To find the biaxial strain in the (001) plane giving LaMgNi4 (F-43m) an in-plane stress of -5.28 GPa (tolerance 0.50 GPa), a series of PBEsol calculations was carried out in VASP. Runs can be carried out at -3, -1.5, +1.5 and +3 %, and nowhere in between.

The first run, at +1.5 %, gives 2.26 GPa.
At this stage the result is too high. It is known that more stretching needs more tensile stress, so the search moved to -3 %, which gave -5.30 GPa.
As this is within the tolerance around the target, the search ends.
An interpolation between the runs puts the point of exactly -5.28 GPa at roughly -2.99 %.